This search varies the biaxial strain in the (0001) plane for AlN (wurtzite) until its band gap comes within 0.040 eV of 3.888 eV. Each run uses PBEsol in VASP. Runs are possible only at -2, -1, 0, +1 and +2 %.

The first run, at 0 %, gives 4.112 eV.

The value lies above the target, and a single point gives no direction. We therefore try +1 % and get 3.907 eV. This lies within the tolerance, so the search ends after two runs.